## Finding the biaxial strain in the (10-10) plane at which In2AsP (R3m) reached a chosen density

For In2AsP (R3m), the biaxial strain in the (10-10) plane was varied to bring the density to 5.05 g/cm³, within 0.01 g/cm³. Each run was an r2SCAN calculation in VASP 6.6.1. Runs were possible only at the settings -1.5, 0, +1.5 and +3 %, so the calculations were limited to these values.

A first run was made at 0 %. It gave 5.14 g/cm³.
At this point the value was too high. From physics, stretching a crystal usually lowers its density. Following this, +1.5 % was run next and gave 5.05 g/cm³.
As this was close enough to 5.05 g/cm³, the search was finished.